We want to find the biaxial strain in the (100) plane at which NiIr7 (C2/m) has a volume per atom of 13.917 Å³, with a tolerance of 0.040 Å³. To do this, we run PET-OMat-S calculations in UPET at several settings. Runs were not possible at arbitrary settings. We could use -1.2, 0, +1.2 and +2.4 % and no others.

A first run at +2.4 % returns 14.633 Å³. The result so far is too high. Since stretching a crystal usually gives it more volume, the next setting should lie on the side that corrects this, so we ran 0 %, which gave 14.148 Å³. Assuming the result changes linearly through the last two runs, the target lies at about -1.1 %. Using the nearest possible setting, -1.2 %, we obtain 13.905 Å³. That is close enough to the target of 13.917 Å³, and no further runs were needed. In total the search took three runs.